We look for a crystal among 14 crystals of two elements whose volume per atom is 19.62 Å³, within 0.50 Å³. The volume per atom is calculated with RPBE, using VASP, for one candidate after the other.

Here are the candidates with their mean atomic mass, which is known in advance.

| candidate | mean atomic mass (u) |
|---|---|
| SiC (WC type) | 20 |
| TaAl2 (P6_222) | 78 |
| HfO2 (Pca2_1) | 70 |
| TiN (NiAs type) | 31 |
| InSb (zinc blende) | 118 |
| MoN (NiAs type) | 55 |
| SnO2 (rutile) | 50 |
| HfNb3 (P-6m2) | 114 |
| SiC (P6_3mc) | 20 |
| AlMo (Cmmm) | 61 |
| FeSi (P6_3/mmc) | 42 |
| SiGe (zinc blende) | 50 |
| NbW (Cmmm) | 138 |
| HfTa3 (P-6m2) | 180 |

Earlier results for crystals of two elements show that those with a higher mean atomic mass mostly have a larger volume per atom. We use this to guide the choice of the next candidate. The search starts with HfO2, which gives 11.52 Å³. The value lies below the target. We therefore choose a crystal with a higher mean atomic mass, namely InSb (118 u), which gives 37.88 Å³. The linear estimate from the last two results is a mean atomic mass of about 85 u. The closest remaining candidate is TaAl2, with 78 u, and it yields 17.18 Å³. That is too low. Moving to a higher mean atomic mass, we take HfNb3, whose mean atomic mass is 114 u. Its result is 19.81 Å³. With a result this close to 19.62 Å³, this crystal is the answer, found after four runs.